## Finding the share of Cd replaced by Zn at which CdTe (zinc blende) reaches a target Debye temperature

Problem: for CdTe (zinc blende), which share of Cd replaced by Zn brings the Debye temperature to 157.7 K within 3.0 K? Each trial is a PET-OMAD-S calculation in UPET. Only the settings 0, 25, 50, 75 and 100 % can be used for runs.

Start at 50 %: the result is 187.4 K.

One run above the target fixes no direction, so a second is made at 25 %, giving 173.8 K.

Right direction, but not far enough. Going on to 0 % gives 157.9 K.

This meets the target: at 0 % the value is 157.9 K, after three runs.